At which pressure does the density of La2TiRuO6 (Fm-3m) reach 7.59 g/cm³, within 0.02 g/cm³? We answer this with LDA calculations in Quantum ESPRESSO 7.5. The calculations cover only the settings 0, 5, 10 and 15 GPa.

At 0 GPa, the starting point, the calculation yields 7.44 g/cm³. So far the value is too low. Given that pressure raises the density, the search turns to 10 GPa, where the calculation yields 7.74 g/cm³. Drawing a straight line through the last two results, we expect the target at about 5.0 GPa. The nearest setting we can use is 5 GPa, which yields 7.59 g/cm³. With this value inside the tolerance, the search stops. It takes three runs in all.